At which biaxial strain in the (001) plane does the mean nearest-neighbour distance of Nd2MgCu2 (P4/mbm) reach 2.8072 Å, within 0.0010 Å? Calculations with PBEsol in VASP 6.6.1 answer this. Keep in mind that the crystal can be computed at -2.4, -1.6, -0.8 and 0 % only.

A first run is made at -1.6 %, and it gives 2.7880 Å. It is known that stretching a crystal usually moves its atoms apart. Since the value so far is too low, this points the search toward -0.8 %, and that setting gives 2.7971 Å.

A straight line through the last two runs reaches the target at about +0.09 %. The nearest available setting is 0 %, which gives 2.8070 Å. That result is close enough to 2.8072 Å, and the search stops after three runs.